**Going through crystals that contain magnesium for one with the wanted Debye temperature**

We want a crystal with a Debye temperature of 554.55 K, within 20.00 K, from a list of 12 crystals that contain magnesium. Method: MACE-MPA-0, program: MACE, one candidate per run.

The table below gives the volume per atom of each candidate, taken from earlier calculations.

| candidate | volume per atom (Å³) |
|---|---|
| Mg3Zn3TeSe3S2 (Pm) | 25.2 |
| Li2MgP (Pnma) | 16.5 |
| Mg2TiGeO6 (C2/m) | 9.7 |
| MgIn3 (Cu3Au type) | 25.1 |
| MgGeS3 (R-3) | 19.4 |
| MgBeO2 (Cm) | 9.5 |
| MgSc4ZnS8 (F-43m) | 21.5 |
| Mg3ZnCd2O6 (P1) | 13.7 |
| MgHg3S3O (P3m1) | 23.6 |
| MgHfO3 (C2/m) | 12.8 |
| Mg2Zn9SnO12 (P31m) | 12.9 |
| Ca2MgSe3 (Cc) | 32.7 |

In earlier results for crystals that contain magnesium, those with a larger volume per atom mostly showed a lower Debye temperature. So we lean on the volume per atom when choosing.

Starting with Mg2Zn9SnO12: 315.67 K. Too low, so we chose MgBeO2, with a smaller volume per atom of 9.5 Å³. It gives 732.89 K. Drawing a straight line through the two latest points suggests a volume per atom near 11.0 Å³. So next is Mg2TiGeO6 (9.7 Å³): 542.39 K. This one fits 554.55 K within the tolerance, so the search ends here after three runs.